Determination of the biaxial strain in the (001) plane that gives ReMoSe2S2 (Pm) a specified mean nearest-neighbour distance

The question considered here is the biaxial strain in the (001) plane at which ReMoSe2S2 (Pm) attains a mean nearest-neighbour distance of 2.4409 Å, with a tolerance of 0.0010 Å. Calculations with PBE+D3(BJ), carried out in VASP 6.6.1, are used to answer it. Calculations are available only at -2.4, -1.2, 0, +1.2 and +2.4 %.

The search begins at -2.4 %, where the result is 2.4233 Å. So far the result is too low. It is known that stretching a crystal usually moves its atoms apart. The search therefore moves to 0 %, and the result there is 2.4324 Å. A straight line through the last two runs reaches the target at about +2.2 %. The nearest available setting lies at +2.4 %, where the result is 2.4436 Å. The target is now bracketed by the runs at 0 % and +2.4 %. A run at +1.2 %, between these two settings, gives 2.4377 Å. The search ends without a setting that satisfies the tolerance. Settings +1.2 % and +2.4 % are neighbours, and the target of 2.4409 Å lies between their results. Of these, +2.4 % comes closest, at 2.4436 Å. Interpolating linearly, the target would be reached near +1.9 %.